# Tuning the Fermi velocity of IrRuSiGe (P4mm) by biaxial strain in the (001) plane

Calculations with PBEsol in the unnamed code determine the biaxial strain in the (001) plane at which the Fermi velocity of IrRuSiGe (P4mm) comes to 5.6 ×10⁵ m/s, within 0.1 ×10⁵ m/s. Runs are available only at -1, -0.5, 0, +0.5 and +1 %.

A first calculation at 0 % yields 5.0 ×10⁵ m/s. Too low, but the direction is not yet known, so the next run is at -1 %. It gives 5.7 ×10⁵ m/s. The value is close enough to the target, so no further run is needed. The search took two runs.